Among 13 crystals of space group Cm, we look for one that reaches a formation energy of -2.6087 eV/atom, within 0.0800 eV/atom, calculating each candidate with MACE-MPA-0 in MACE. Earlier calculations provide the following values of the mean nearest-neighbour distance for the candidates.

```
candidate   mean nearest-neighbour distance (Å)
TaNb3V2C3                                  2.12
ZrTiN2O                                    2.06
AlGaO3                                     1.84
TaNb3As6P2                                 2.59
Zr2Hf3TiN6                                 2.22
Al4GaInN6                                  1.92
LaBi3O8                                    2.16
TaNb3As4                                   2.62
HfMoAs4                                    2.61
ScBP2                                      2.13
WMoSb2P2                                   2.50
MgZnSn2O6                                  2.01
Si3Ge9Sn4                                  2.48
```

The choice follows a trend from earlier results for crystals of space group Cm: those with a larger mean nearest-neighbour distance mostly have a higher formation energy.

We begin with MgZnSn2O6 and obtain -1.9155 eV/atom. Since the value is too high, we choose AlGaO3, with a smaller mean nearest-neighbour distance of 1.84 Å. The calculation gives -2.5739 eV/atom. That matches the target of -2.6087 eV/atom, and the search stops after two runs.